### Finding the strain along [001] under uniaxial stress that gives FeS2 (Pnnm) a chosen isotopically pure lattice thermal conductivity at 300 K

The question here is at which strain along [001] under uniaxial stress the isotopically pure lattice thermal conductivity at 300 K of FeS2 (Pnnm) reaches 73.6 W/(m K), to within 0.5 W/(m K). We answer it with PBEsol calculations in VASP. The available settings are -1.5, 0, +1.5 and +3 %. Any answer therefore has to be one of these values.

We begin at +3 % and obtain 62.6 W/(m K). We started at the edge of the range of settings. That result was too low, which left only the settings on one side as candidates. Of these, +1.5 % came next, with a result of 68.0 W/(m K). From a linear estimate based on the last two runs, about -0.1 % should reach the target. The closest setting available is 0 %, giving 71.6 W/(m K). Assuming the result changes linearly through the last two runs, the target lies at about -0.8 %. Using the nearest possible setting, -1.5 %, we obtain 73.3 W/(m K). That is close enough to the target of 73.6 W/(m K), and no further runs were needed. In total the search took four runs.